The question is at which share of Si replaced by Al the lattice parameter a of Ti3PtSi4 (Pm) reaches 5.0227 Å, within 0.0100 Å. It is answered by calculations with PBEsol in VASP 6.6.1. At settings other than 0, 6.25, 12.5 and 25 %, no runs could be done.

Starting at 6.25 %, one obtains 4.9816 Å.

The value lies below the target. To establish the direction of change, a further run is made at 25 %, which yields 5.1273 Å.

By a linear estimate based on the last two runs, the target lies at about 11.5 %. The next run is therefore at 12.5 %, with the result 5.0248 Å.

The deviation from the target is now within the tolerance, and the search is concluded.